**Identification of a crystal with a given surface energy from among films with (11-20) faces**

Using PBE in Quantum ESPRESSO, the surface energy is calculated for one candidate after another, in order to find which of 12 films with (11-20) faces reaches 0.804 J/m² within 0.090 J/m².

For each candidate, the mean nearest-neighbour distance has already been calculated. The values are as follows.

```
candidate        crystal structure    film  mean nearest-neighbour distance (Å)
ZnCdTe2(11-20)                 R3m   6.8 Å                               2.6892
TaVC2(11-20)                  R-3m   4.6 Å                               2.0795
TiSiC2(11-20)                 P3m1   4.8 Å                               1.8891
ScVC2(11-20)                  R-3m   7.7 Å                               2.0573
ZnHg4Se5(11-20)                R3m   6.5 Å                               2.5868
CaCd2As2(11-20)              P-3m1   4.5 Å                               2.7443
AlP(11-20)                wurtzite  11.7 Å                               2.3491
LuSi2(11-20)                P6/mmm   6.1 Å                               2.5618
ScV2BrN2(11-20)              P-6m2   9.4 Å                               2.0705
Si3C(11-20)                    R3m   5.1 Å                               1.9853
CuAuSnBi(11-20)               P3m1   6.7 Å                               2.7052
NbSiC2(11-20)                  R3m   8.0 Å                               1.9108
```

Among films with (11-20) faces, the surface energy has in earlier results mostly fallen as the mean nearest-neighbour distance rises, and the search is guided accordingly.

For TiSiC2(11-20), the first candidate, the calculation gives 2.099 J/m². To lower the result, the search moves to a larger mean nearest-neighbour distance: AlP(11-20), with 2.3491 Å, gives 0.811 J/m². This crystal is therefore the one sought, and the search ends.